Among 15 crystals that contain cadmium, we look for a mean nearest-neighbour distance of 3.0804 Å within 0.0400 Å. Candidates are run one after another with PBEsol in GPAW. Each candidate's mean atomic mass is known beforehand and given below.

```
candidate                   mean atomic mass (u)
TiCd2 (P6_3/mmc)                            90.9
Mg2ZnCdSO3 (Pm)                             38.3
RbCdBr3 (cubic perovskite)                  87.5
Ca2Mg3CdSb4 (Cm)                            75.3
CdPt3 (Cu3Au type)                         174.4
CdSnPbTe3 (P3m1)                           136.9
Cd5HgTe3Se3 (Cm)                           115.2
ZnCd3Si2Ge2O12 (P1)                         39.8
Al2CdTe4 (I-4)                              96.7
AlCdPS (R3m)                                50.6
Y4CdHg3 (Im-3m)                            133.7
BaCdSn2 (Amm2)                             121.8
CdCu2SiSe2S2 (Fmm2)                         61.2
ZnCd3Te4 (Cm)                              114.1
ZnCd2F6 (Immm)                              44.9
```

For crystals that contain cadmium, earlier results mostly pair a higher mean atomic mass with a larger mean nearest-neighbour distance. Candidates are picked with this in mind.

1. First up is AlCdPS: 2.3665 Å.
2. The value lies below the target. Next is BaCdSn2, whose mean atomic mass of 121.8 u is higher, and it gives 3.0889 Å.

The search is therefore over: this crystal meets 3.0804 Å.